Our goal is a crystal with a minimum direct gap of 1.49 eV, within 0.10 eV, among 15 crystals of space group Cmmm. With PBE in CP2K 2026.2, we calculate one candidate at a time until we find one.

From earlier calculations we know the formation energy of each candidate, and these values are collected in the table that follows.

| candidate | formation energy (eV/atom) |
|---|---|
| ZrTiO4 | -3.1547 |
| NaLiTa2O6 | -2.7184 |
| Zr2HfPb3O9 | -2.5040 |
| Ba3HfTi2O9 | -3.1969 |
| Ti2Sn3O10 | -2.0216 |
| Ba3ZrHf2O9 | -3.3782 |
| ScInN2 | -0.7856 |
| Ba3HfSn2O9 | -2.5394 |
| WMoO6 | -2.0138 |
| Pb2Br2O | -0.9087 |
| ZrTeO4 | -1.9868 |
| MoTeO6 | -1.0346 |
| SrCd4PbO6 | -1.0835 |
| Ca3Zr2HfO9 | -3.2093 |
| Ba3Zr2HfO9 | -3.3431 |

We can guide the search with a trend seen in earlier results for crystals of space group Cmmm: where the formation energy is higher, the minimum direct gap is mostly smaller.

We begin the search with ZrTiO4, obtaining a minimum direct gap of 2.14 eV.

Too high. A crystal with a higher formation energy should bring us closer, so we try Ba3HfSn2O9 with -2.5394 eV/atom, which gives 1.98 eV.

Because the value is above the target, we look for a higher formation energy and take Ti2Sn3O10 (-2.0216 eV/atom). Its result is 1.53 eV.

The search among the crystals is complete, since this one meets the target of 1.49 eV.